**Bi2Te3 (R3m): setting the density by share of Te replaced by Se**

For Bi2Te3 (R3m), the density depends on share of Te replaced by Se. Which value gives 7.166 g/cm³, within 0.004 g/cm³? rVV10 calculations in the unnamed plane-wave code decide. Each run must use one of the listed settings. These are 0, 33.3, 66.7, 83.3 and 100 %.

First try: 66.7 %. This gives 7.197 g/cm³. That is too high. One run does not show which way to go. So a second run follows at 83.3 %. It gives 7.176 g/cm³.

That step went the right way, but not far enough. So 100 %, further on, comes next. It gives 7.165 g/cm³. It meets the tolerance. In total the search took three runs.